### Screening of crystals of space group P-3m1 that contain oxygen for a specified band gap

Which of the 12 crystals of space group P-3m1 that contain oxygen has a band gap of 0.846 eV, within 0.100 eV? To answer this, candidates were calculated one after another with PBEsol in VASP. Earlier calculations provide the formation energy of each candidate. These are collected in the following table.

```
candidate   formation energy (eV/atom)
Ba8S7O                           -2.11
HfAu2PbO4                        -1.28
AlIn2Cu3O6                       -1.42
Ga3InCu4O8                       -1.31
Mg3ZnGe2O8                       -2.16
Ca2MgO3                          -2.92
BaSnP2O8                         -2.43
ScAl2InO6                        -2.88
FeCoO2                           -0.74
LaIn2PO6                         -1.71
TiCdAg2O4                        -1.21
Sr3ZrNb2O9                       -3.09
```

Earlier data for crystals of space group P-3m1 that contain oxygen suggest that the formation energy and the band gap vary in opposite directions: where the formation energy is higher, the band gap is mostly smaller. The choice of candidates followed this pattern. For the first candidate, Ga3InCu4O8, the calculation gave 0.569 eV. To raise the value, a candidate with a lower formation energy was selected. AlIn2Cu3O6, with -1.42 eV/atom, gave 0.515 eV. The calculation for AlIn2Cu3O6 moved the result in the wrong direction, showing that other factors besides the formation energy play a part. The search went on. Since the value was too low, LaIn2PO6 was calculated next, its formation energy of -1.71 eV/atom being lower. The result was 0.836 eV. As the value lies within the tolerance, this is the crystal sought, found after three runs.